### Screening crystals that contain germanium by elastic constant C44

Goal: find, among 13 crystals that contain germanium, a crystal whose elastic constant C44 is within 3.0 GPa of 27.1 GPa. The elastic constant C44 of each candidate is calculated separately with MACE-MPA-0+D3(BJ) in MACE.

For each candidate, the formation energy is known from earlier calculations:

```json
[
  {"candidate": "ZrHfSiGeO8", "structure": "I-4", "formation energy (eV/atom)": -3.07},
  {"candidate": "Si3Ge6SnPb2", "structure": "P31m", "formation energy (eV/atom)": 0.19},
  {"candidate": "GeO2", "structure": "Fd-3m", "formation energy (eV/atom)": -1.67},
  {"candidate": "ZrSiGePbO8", "structure": "I-4", "formation energy (eV/atom)": -2.34},
  {"candidate": "Zr2GeSnO8", "structure": "I-42m", "formation energy (eV/atom)": -2.70},
  {"candidate": "Mg2GeSnO6", "structure": "R3", "formation energy (eV/atom)": -2.32},
  {"candidate": "Mg2TiGeO6", "structure": "R3", "formation energy (eV/atom)": -2.76},
  {"candidate": "ScNbSiGeO8", "structure": "I-4m2", "formation energy (eV/atom)": -2.75},
  {"candidate": "Zn4Si3GeSb8", "structure": "P-4", "formation energy (eV/atom)": 0.09},
  {"candidate": "Cr2SiGeTe6", "structure": "R3", "formation energy (eV/atom)": -0.18},
  {"candidate": "ZnGeN2", "structure": "R3m", "formation energy (eV/atom)": -0.16},
  {"candidate": "TiMnIrGe", "structure": "F-43m", "formation energy (eV/atom)": -0.54},
  {"candidate": "GeSnO3", "structure": "R32", "formation energy (eV/atom)": -1.45}
]
```

For crystals that contain germanium, earlier results indicate that the elastic constant C44 is mostly lower where the formation energy is higher. The choice of candidates follows this trend. The first candidate is Mg2GeSnO6, with an elastic constant C44 of 102.9 GPa. To bring the value down, Si3Ge6SnPb2 is chosen for its higher formation energy of 0.19 eV/atom. It yields 25.0 GPa. This crystal fits the requirement within the tolerance, which completes the search after two runs.